## Target mean nearest-neighbour distance for BeCl2 (Ibam): search over the biaxial strain in the (100) plane

Calculations with MACE-MPA-0+D3(BJ) in MACE are used to find at which biaxial strain in the (100) plane the mean nearest-neighbour distance of BeCl2 (Ibam) comes to 2.024 Å, within 0.001 Å. The available settings are -2, -1, 0, +1 and +2 %. No other settings can be run.

First run: 0 %, giving 2.027 Å.

The last result is too high, and stretching a crystal usually moves its atoms apart. The next setting is −1 %. It yields 2.023 Å.

This lies within the tolerance. The search stops here, after two runs.